Selecting from crystals of space group P3m1 by elastic constant C33

We searched 11 crystals of space group P3m1 for one with an elastic constant C33 of 200.25 GPa, to within 10.00 GPa. Candidates were calculated one after the other with PET-MAD-S 1.6 in UPET.

Below, the candidates are listed together with their volume per atom from earlier calculations.

```
candidate    volume per atom (Å³)
LiInS2                       22.9
MgPb2SeS2                    24.6
AlCu2Ag                      13.6
MgZrN2                       12.7
GaCuSeS                      20.6
HgPbSeS                      32.8
GaInSb2                      32.0
Al3GaSb2As2                  26.1
HfTa2SiC4                    13.6
TaW2Mo2C5                    10.7
CsTiTlCl6                    28.8
```

In earlier results for crystals of space group P3m1, the volume per atom and the elastic constant C33 mostly move in opposite directions, so that a larger volume per atom goes with a lower elastic constant C33. We use this to pick candidates.

1. A first calculation for MgPb2SeS2 gives 95.99 GPa.
2. Since the result is too low, we moved to a smaller volume per atom and calculated GaCuSeS (20.6 Å³), obtaining 137.58 GPa.
3. The value lies below the target. A crystal with a smaller volume per atom is therefore next: AlCu2Ag, whose volume per atom is 13.6 Å³. It gives 195.84 GPa.

With this result, the crystal is identified after three runs.